# Searching crystals that contain zirconium for a wanted formation energy

This search covers 9 crystals that contain zirconium. The goal is a formation energy of −2.8383 eV/atom, within 0.0800 eV/atom. Candidates are calculated one at a time with PBEsol in CP2K. For each candidate, the volume per atom is already known from previous calculations. The table collects them.

```
candidate    structure  volume per atom (Å³)
ZrNbPb2O6         P4mm                14.208
ZrHf2GeO8         Pmm2                10.738
CaZrTiPbO6       F-43m                13.005
Zr2Ti2CN3         R-3m                10.855
ZrHfN2          P4/mmm                11.634
Zr3TiO8          I-42m                10.945
Zr2PdPtSiGe       Pmm2                18.946
ZrHfPb2O6         I4mm                14.325
Zr3TiSe8         I-42m                23.331
```

Among crystals that contain zirconium, a larger volume per atom mostly goes with a higher formation energy. This is known from earlier results. It guides the choice of candidates. We start with Zr3TiO8. The result is −3.4131 eV/atom. The last result is too low. We therefore try ZrNbPb2O6, whose volume per atom of 14.208 Å³ is larger. This gives −2.2840 eV/atom. The last two results give a linear estimate. The target should lie at a volume per atom of about 12.606 Å³. Among those left, CaZrTiPbO6 is closest at 13.005 Å³. It yields −2.8375 eV/atom. The result is close enough to the target. This crystal is the answer.